Setting the bulk modulus of InSb (zinc blende) by adjusting the share of Sb replaced by As

The aim is to find the share of Sb replaced by As at which the bulk modulus of InSb (zinc blende) equals 48 GPa to within 1 GPa. I use PBE calculations carried out with CP2K 2026.2. For this question I was limited to 0, 25, 50, 75 and 100 %.

I begin at 50 %, where I find 42 GPa. This is too low, and a single run does not show which direction to take, so I run a second calculation at 25 %. It gives 39 GPa.

A linear estimate from the last two points gives about 100 %. I therefore run at 100 %, the nearest available setting, and get 48 GPa. The result agrees with 48 GPa within the tolerance, which concluded the search. In total I made three runs.